On locating a prescribed work function among films with (100) faces that contain silicon

A work function of 4.21 eV, within 0.07 eV, is to be found among 14 films with (100) faces that contain silicon. Calculations with PBEsol in Quantum ESPRESSO 7.5 are carried out for one candidate at a time.

Values of the mean nearest-neighbour distance are available from earlier calculations for all candidates and are summarised in the following table.

| candidate | crystal structure | film | mean nearest-neighbour distance (Å) |
|---|---|---|---|
| ZrSi(100) | Pnma | 6.9 Å | 2.546 |
| ZrPtSi2(100) | Pmn2_1 | 6.1 Å | 2.533 |
| MnCoSi(100) | Pnma | 11.2 Å | 2.286 |
| Hf2GaSi(100) | Pmn2_1 | 3.7 Å | 2.624 |
| ZrNiSi2(100) | Pmn2_1 | 5.8 Å | 2.427 |
| Co2NiSi6(100) | I4/mmm | 7.5 Å | 2.292 |
| Sr2Ca3Si5(100) | – | 11 Å, Sr at the surface | 2.725 |
| HfSiS(100) | P4/nmm | 3.5 Å | 2.421 |
| NiIrSi2(100) | Pmn2_1 | 3.4 Å | 2.227 |
| NiPdSi2(100) | Pmn2_1 | 5.1 Å | 2.278 |
| WMoSi4(100) | C2/m | 3.9 Å | 2.490 |
| ZrHf2Si3(100) | – | 10 Å, Zr at the surface | 2.545 |
| ZrHf2TiSi4(100) | – | 7 Å, Zr at the surface | 2.499 |
| LaMnSi(100) | P4/nmm | 6.0 Å | 2.506 |

In earlier results for films with (100) faces that contain silicon, the work function mostly falls as the mean nearest-neighbour distance rises, a larger mean nearest-neighbour distance going with a smaller work function. This trend guides the selection. A value of 3.61 eV results for ZrHf2TiSi4(100), the first candidate. Since the value falls short of the target, a candidate with a smaller mean nearest-neighbour distance is chosen, namely HfSiS(100) (2.421 Å). The calculation yields 4.59 eV. A straight line through the last two points meets the target at a mean nearest-neighbour distance of about 2.451 Å. The candidate nearest to this among those left is ZrNiSi2(100) (2.427 Å), which gives 4.19 eV. This crystal meets the target of 4.21 eV within the tolerance and is thus the one that was sought. The search required three runs.